## Searching films that contain zinc for a target ionisation energy

The question is which of 9 films that contain zinc comes within 0.07 eV of an ionisation energy of 7.07 eV. Calculations with HSE06@PBE in GPAW 26.7.0 check one candidate at a time. The crystal structures come from an earlier relaxation with PBE. Earlier calculations supply the band gaps listed here for all candidates.

| candidate | crystal structure | film | band gap (eV) |
|---|---|---|---|
| Mg2ZnSi3N6(010) | Cm | 4.6 Å | 2.349 |
| ZnS(11-20) | P6_3mc | 3.8 Å | 4.119 |
| Mg2ZnO3(100) | C2/m | 19.2 Å | 4.191 |
| ZnF2(001) | rutile | 7.9 Å | 5.870 |
| ZnO(110) | zinc blende | 11.5 Å | 2.610 |
| ZnTe(110) | zinc blende | 17.5 Å | 2.198 |
| ZnCdHgS3(11-20) | P3m1 | 4.1 Å | 2.842 |
| ZnBeO2(110) | I-42d | 9.1 Å | 4.409 |
| ZnCd3Te2Se2(010) | Cm | 6.6 Å | 2.185 |

Earlier results for films that contain zinc show a trend: the band gaps and ionisation energies mostly rise together. This trend steers the choice of the next candidate.

1. The search begins with ZnTe(110), whose ionisation energy is 5.67 eV.
2. The result stays under the target. The next candidate, ZnS(11-20), has a larger band gap (4.119 eV) and gives 7.08 eV.

This is the crystal sought. The search takes two runs in all.